# Finding the biaxial strain in the (010) plane that gives NiPdSi2 (Pmn2_1) a chosen volume per atom

The biaxial strain in the (010) plane is varied until the volume per atom of NiPdSi2 (Pmn2_1), calculated with PBE in CP2K 2026.2, lies within 0.020 Å³ of 13.957 Å³. The choice is limited to -1, 0, +1 and +2 %, since runs are possible only there.

At 0 %, the first run gives 13.786 Å³. So far the result is too low, and stretching a crystal usually gives it more volume. The search therefore continues with +2 %, giving 14.118 Å³. Through the last two results, a straight line meets the target at about +1.0 %, so the next run is at +1 %. It gives 13.951 Å³. That is close enough to 13.957 Å³. The search needed three runs in all.

The table below lists all runs in the order in which they were made.

```
strain (%)  volume per atom (Å³)
0                         13.786
2                         14.118
1                         13.951
```